This report tracks a search: we vary the biaxial strain in the (001) plane for MnGe3Se2S2 (Imm2) until its in-plane stress reaches 4.178 GPa within 0.500 GPa, calculating with MACE-MPA-0 in MACE 0.3.16. At present the workflow accepts just the settings -3, -1.5, +1.5 and +3 %.

We start at +1.5 % and get 2.242 GPa. The result so far is too low. Since more stretching needs more tensile stress, the search moves to +3 %, which gives 4.164 GPa. This is within the tolerance, so the search ends.